**Which share of Si replaced by Sn gives the target formation energy for Si2GeN4 (I-42d)**

Using CP2K with LDA, I looked for the share of Si replaced by Sn at which the formation energy of Si2GeN4 (I-42d) came to -0.61 eV/atom, allowing a deviation of 0.05 eV/atom. Only the settings 0, 25, 50, 75 and 100 % were available for runs, so I could not check anything in between.

I started at 100 %, which gave -0.13 eV/atom. The result from the first run, made at an end setting, was too high. Because no setting existed past that end, the search could only continue in one direction, and 50 % gave -0.60 eV/atom. That was within the tolerance of the target, so the search stopped there.